Screening crystals with the cubic perovskite structure for a target maximum zone-centre phonon frequency without LO shift

Target: a maximum zone-centre phonon frequency without LO shift of 220 cm⁻¹, within 30 cm⁻¹, among 15 crystals with the cubic perovskite structure. Each candidate is calculated in turn with PBEsol in GPAW. From earlier calculations, the candidates have the following bulk moduli.

```
candidate  bulk modulus (GPa)
RbBiO3                  94.82
HfPbO3                 179.82
KBiO3                   97.59
RbCdBr3                 29.73
CsCdCl3                 36.36
YAlO3                  215.46
CsSrI3                  14.80
BaTaO3                 195.33
GeSnO3                 171.39
TlPbI3                  18.21
BaSiO3                 198.77
KTaO3                  202.40
CsCdI3                  23.01
SrHfO3                 174.13
SrCuH3                  75.64
```

Among crystals with the cubic perovskite structure, a higher bulk modulus has mostly gone with a higher maximum zone-centre phonon frequency without LO shift in earlier results. The search uses this as a guide.

1. The maximum zone-centre phonon frequency without LO shift of RbCdBr3, the first candidate, comes out as 163 cm⁻¹.
2. Too low, so we move to a higher bulk modulus: CsCdCl3, with 36.36 GPa, gives 236 cm⁻¹.

This crystal satisfies the target within tolerance and is the one sought.